Calculations with PBEsol in the unnamed plane-wave code determine the pressure at which the volume per atom of Y2InCu3O6 (C2/m) comes to 13.82 Å³, within 0.06 Å³. The available settings are limited to 0, 4, 8 and 12 GPa.

At 0 GPa, the first result is 14.64 Å³. It is known that pressure lowers the volume per atom. The value so far being too high, 8 GPa was chosen next and gave 13.81 Å³. The value is close enough to the target, so no further run is needed. The search took two runs. The runs, interpolated, put exactly 13.82 Å³ at about 7.90 GPa.